Search over the pressure for a desired minimum optical phonon frequency of MoC (WC type)

Which pressure gives MoC (WC type) a minimum optical phonon frequency of 580.27 cm⁻¹, within 2.00 cm⁻¹? To find out, we ran PBEsol calculations in VASP at several settings. We were able to run the calculations at 0, 2.5, 5 and 10 GPa, and at no other settings.

The first run, at 0 GPa, gives 546.28 cm⁻¹. Since the value from the first run is too low and that run already used the end of the range, every remaining candidate lies on one side. The next candidate, 2.5 GPa, gives 554.90 cm⁻¹. Drawing a straight line through the two most recent points gives roughly 9.9 GPa for the target. The closest setting we can use is 10 GPa, and it yields 579.49 cm⁻¹. Since this matches the target of 580.27 cm⁻¹ within the tolerance, no further runs are needed.